# Search over strain along [1-100] under uniaxial stress for the wanted band gap of ZrHfS4 (P-3m1)

For ZrHfS4 (P-3m1), we are looking for the strain along [1-100] under uniaxial stress that gives a band gap of 0.425 eV within 0.010 eV. Each run is a PBE+D3(BJ) calculation in VASP 6.6.1. For now, the set of settings we can run is limited to -4.5, -3, -1.5 and 0 %.

We started at −1.5 % and got 0.647 eV. That is too high, and one run doesn't tell us which way to go, so we tried 0 % next. It gives 0.703 eV. Since the last step went the wrong way, the next run is at −3 %, on the other side. It comes out at 0.567 eV. Since the last step was in the right direction but too short, we pushed on to −4.5 %, which gives 0.424 eV. We are now within the tolerance of the target, so no further runs are needed. In total the search took four runs.